# Strain along [100] under uniaxial stress required for a target mean nearest-neighbour distance in AlInCu2Se4 (I-4)

Sought: the strain along [100] under uniaxial stress that gives AlInCu2Se4 (I-4) a mean nearest-neighbour distance of 2.466 Å ± 0.001 Å. Method: PET-OMat-S. Program: UPET. Calculations are available only at -3, -1.5, 0, +1.5 and +3 %.

Starting at 0 %, the value obtained is 2.463 Å. The result is too low. The next setting, +3 %, was taken on the side indicated by the fact that stretching a crystal usually moves its atoms apart. It gave 2.470 Å.

A straight line through the last two results puts the target near +1.3 %. At +1.5 %, the nearest setting available, the value is 2.466 Å. This meets the target within the tolerance. No further runs were made.